Target: a mean nearest-neighbour distance of 1.991 Å for Al2AsN (Cm), with a tolerance of 0.002 Å. We vary the thickness of a film with (010) faces and calculate each case with PBEsol in VASP. The available runs are at 3.6, 5.4, 7.1 and 8.9 Å only.

At 3.6 Å the result is 1.954 Å.
The first run used a setting at the end of the range. Its result was too low. Only settings on one side remain. The next run uses 7.1 Å. It gives 1.990 Å.
This is close enough to 1.991 Å, within the tolerance. The search ends after two runs.